The aim is a crystal with a band gap of 2.370 eV, within 0.100 eV, chosen from 10 crystals of three elements. Candidates are calculated one by one with revPBE in Quantum ESPRESSO. These values rest on structures that had already been relaxed, using PBE rather than the present method. The table below lists the mean atomic mass of each candidate, which is already known.

| candidate | mean atomic mass (u) |
|---|---|
| Li2PbO2 (C2/c) | 50.62 |
| Zr6Ga2Ag (P-62m) | 88.30 |
| TiIrSi2 (Pmn2_1) | 74.06 |
| Hf3Ti2N5 (R-3m) | 70.12 |
| IrWO5 (Amm2) | 65.15 |
| ZnCr2O4 (I4_1/amd) | 33.34 |
| In2Ni3Cu3 (R-3m) | 74.54 |
| CsGeBr3 (R3m) | 89.05 |
| Ga3AlN4 (Pm) | 36.52 |
| YScO3 (R3c) | 36.37 |

I rely on a pattern seen earlier for crystals of three elements: those with a higher mean atomic mass mostly show a smaller band gap. For In2Ni3Cu3, the first candidate, I find 0.000 eV. That is too low, so I turn to a crystal with a lower mean atomic mass: YScO3, at 36.37 u. It gives 4.596 eV. Drawing a straight line through the two latest points, I expect the target at a mean atomic mass of about 54.86 u. I take Li2PbO2, at 50.62 u, the nearest one left, and obtain 2.462 eV. The result lies within the tolerance of the target, which makes this the crystal I wanted.